We want the biaxial strain in the (001) plane at which the density of RbAlCuN2 (P-4m2) comes to 3.954 g/cm³, give or take 0.006 g/cm³. Calculations with PBE in Quantum ESPRESSO should tell us. We can run the calculations at -1, -0.5, 0, +0.5 and +1 % and at no other settings.

Starting point: 0 %, which gives 3.935 g/cm³. So far the result is too low. We know that stretching a crystal usually lowers its density, so that points to −0.5 % as the next setting. It gives 3.957 g/cm³. That result is within the tolerance, which wraps up the search after two runs. An interpolation between the runs gives about −0.432 % as the setting for exactly 3.954 g/cm³.